Which biaxial strain in the (0001) plane brings the mean nearest-neighbour distance of MnCoP (P-62m) to 2.2911 Å, within 0.0030 Å? PET-OMat-S calculations in UPET are made at several settings to find out. Runs are available only at -1.2, 0, +1.2 and +2.4 %.

The first run, at 0 %, gives 2.2686 Å.

It is known that stretching a crystal usually moves its atoms apart. The value so far being too low, +1.2 % was chosen next and gave 2.2903 Å. The target of 2.2911 Å is met within the tolerance, and the search is complete.